Which of 15 crystals that contain oxygen has a mean nearest-neighbour distance of 2.33 Å, within 0.02 Å? We calculate the mean nearest-neighbour distance for one candidate at a time with PBE in the unnamed code. Each candidate's mean atomic mass is already available. The table lists it.

| candidate | mean atomic mass (u) |
|---|---|
| Hf2Ge2TeO (P4mm) | 107.64 |
| Al3O4 (Imma) | 20.71 |
| Lu2ScTiO6 (I4/m) | 53.88 |
| TaAgO3 (cubic perovskite) | 67.36 |
| AlInO3 (R3c) | 37.96 |
| LaTi2AgO6 (P4/mmm) | 43.85 |
| ReMoO6 (P4/nmm) | 47.27 |
| BaLaNi2O6 (P4/mmm) | 48.96 |
| Y2TaAsO8 (Cm) | 46.81 |
| DyAgO2 (I4_1/amd) | 75.59 |
| Mg4CdO5 (R-3m) | 28.96 |
| YTaO4 (C2/c) | 55.64 |
| AlInCu2O4 (P-3m1) | 41.61 |
| SiO2 (I4_1/amd) | 20.03 |
| GaCuO2 (P6_3/mmc) | 41.32 |

Within crystals that contain oxygen, earlier results show that the mean nearest-neighbour distance is mostly larger when the mean atomic mass is higher. Candidates are chosen with this in mind.

1. The first candidate is Y2TaAsO8. Its mean nearest-neighbour distance comes out as 1.95 Å.
2. This is too low, so the next candidate has a higher mean atomic mass: DyAgO2, with 75.59 u. It gives 2.33 Å.

With this result the target of 2.33 Å is met, and the search among the crystals is complete.